## LiCl (rock salt): setting the Debye temperature by varying the pressure

The aim is to find the pressure that brings the Debye temperature of LiCl (rock salt) to 475.75 K, with a tolerance of 5.00 K. Runs were done with PBEsol in VASP. Only a fixed set of settings can be used for the runs, namely 0, 2.5, 5 and 7.5 GPa.

The initial run was done at 0 GPa and yields 433.01 K. The first run was made at an extreme of the available settings, and its result was too low. Only settings on one side therefore remain, so 5 GPa was tried next. This gave 509.20 K.

The linear estimate based on the last two points is about 2.8 GPa. Since 2.5 GPa is the nearest setting that can be used, it was run next and yields 474.37 K. With 474.37 K at 2.5 GPa, the target of 475.75 K is met. In total, three runs were needed.

The runs are summarized in the following table, in chronological order.

| pressure (GPa) | elastic Debye temperature (K) |
|---|---|
| 0 | 433.01 |
| 5 | 509.20 |
| 2.5 | 474.37 |